This search looks for the share of B replaced by Ga at which the lattice parameter a of BN (P-6m2) equals 3.10 Å, with a tolerance of 0.03 Å. The calculations are done with r2SCAN+rVV10 in VASP 6.6.1. The accessible settings are limited to 0, 33.3, 66.7 and 83.3 %.

A first calculation at 33.3 % yields 2.72 Å.

Since the value is too low and one run cannot indicate the direction, 66.7 % is tried next and gives 2.96 Å.

A linear estimate from the last two results puts the target near 86 %. The closest setting available, 83.3 %, gives 3.09 Å.

With 3.09 Å at 83.3 %, the requirement is satisfied. In total, three runs were made.